### Which biaxial strain in the (0001) plane sets the band gap of GaN (wurtzite) to a given value

Calculations with PBE in the unnamed code were used to find the biaxial strain in the (0001) plane at which the band gap of GaN (wurtzite) is 1.786 eV, within 0.010 eV. Only -2, -1, 0, +1 and +2 % can be run, and nothing in between.

At 0 % the result is 1.710 eV.

Below the target, and one run cannot tell which way to move. At −2 %: 1.787 eV. The target was 1.786 eV, and this result is within the tolerance, which ends the search.